We search 11 crystals of space group I-4 for an elastic constant C44 of 49.4 GPa, allowing a tolerance of 4.0 GPa. Each candidate is treated individually with tblite at the GFN1-xTB level.

The mean nearest-neighbour distance of each candidate, known from earlier calculations, is listed below.

```
candidate,mean nearest-neighbour distance (Å)
Si5SnN8,1.7731
Al4GaAsP4,2.3953
HfSi5N8,1.7758
Si4PbC5,1.9579
Si5CN8,1.6744
ZrSi5N8,1.7788
Al4GaAs5,2.4238
Al5AsP4,2.3958
TiSi4GeN8,1.7732
TiSi5N8,1.7701
ZrSi4GeN8,1.7797
```

Within crystals of space group I-4, a larger mean nearest-neighbour distance has mostly been found together with a lower elastic constant C44 in previous results, and this observation informs which candidate is examined next. The search starts with TiSi4GeN8, which gives 97.6 GPa. The value lies above the target. The next candidate, Si4PbC5, has a larger mean nearest-neighbour distance of 1.9579 Å and gives 154.1 GPa. For Si4PbC5, the value departed from the target against expectation, so the mean nearest-neighbour distance alone does not determine the outcome. The search proceeds nonetheless. With the result too high, Al4GaAs5 is selected for its larger mean nearest-neighbour distance (2.4238 Å). Its calculated value is 38.2 GPa. A straight line through the last two results places the target at a mean nearest-neighbour distance of about 2.3788 Å. Among the remaining candidates, Al4GaAsP4 (2.3953 Å) comes closest and gives 47.7 GPa. This identifies the crystal sought, and no further candidates need to be examined.